## Finding a crystal with a target elastic constant C11 among crystals with the spinel structure

I looked for a crystal among 9 crystals with the spinel structure whose elastic constant C11 is 19.6 GPa to within 3.0 GPa, computing one at a time with SevenNet-0 in SevenNet.

Earlier calculations give the formation energy of each candidate:

| candidate | formation energy (eV/atom) |
|---|---|
| ZnIn2O4 | -1.5489 |
| ZnGa2O4 | -1.8072 |
| Ni2CuS4 | -0.3023 |
| ZnAl2O4 | -2.6581 |
| Sc2CdO4 | -2.8757 |
| CaRh2O4 | -1.3827 |
| MgIn2O4 | -1.9066 |
| LiMn2Te4 | -0.2832 |
| Sc2ZnO4 | -2.9419 |

The choice uses a trend from earlier results for crystals with the spinel structure: where the formation energy is higher, the elastic constant C11 is mostly lower. The first candidate is MgIn2O4, with an elastic constant C11 of 177.5 GPa. Too high. A higher formation energy should help, so LiMn2Te4 (-0.2832 eV/atom) comes next and yields 20.3 GPa. That is the one, so no further candidates need to be checked.